For CdTe (zinc blende), the thickness of a film with (110) faces giving an electron affinity of 4.33 eV within 0.03 eV is located by calculations with LDA in GPAW. The calculations used structures previously relaxed with PBE. Runs can be performed at 4.7, 7, 9.4 and 11.7 Å, and at no other setting.

Run 1 is made at 4.7 Å and gives 3.83 eV. The first run used the extreme setting at one end of the available range, and its value was already too low. Only settings on one side of it could therefore raise the value, and the next run used 9.4 Å, which gave 4.31 eV. This is within the tolerance, and the search was stopped after two runs.